### Finding the strain along a shortest lattice vector under uniaxial stress that gives SnO (single layer) the mean nearest-neighbour distance we want

Here is how I looked for the strain along a shortest lattice vector under uniaxial stress that brings the mean nearest-neighbour distance of SnO (single layer) to 2.239 Å, within 0.002 Å. All runs used PBE in VASP. For the setting itself, the options are limited to 0, +1.2, +2.4 and +4.8 %.

Starting at 0 %, the calculation gave 2.257 Å. After the first result came back too high at an end of the range, the search could only go one way. +2.4 % was next in line and returned 2.244 Å.

That went the right way but not far enough, so I went further, to +4.8 %. It gave 2.232 Å. Neither of the adjacent settings +2.4 % and +4.8 % gets within the tolerance, although 2.239 Å lies between what they give. The best of them is +2.4 %, with 2.244 Å. By linear interpolation the target would be reached at about +3.4 %, which is not one of the available settings.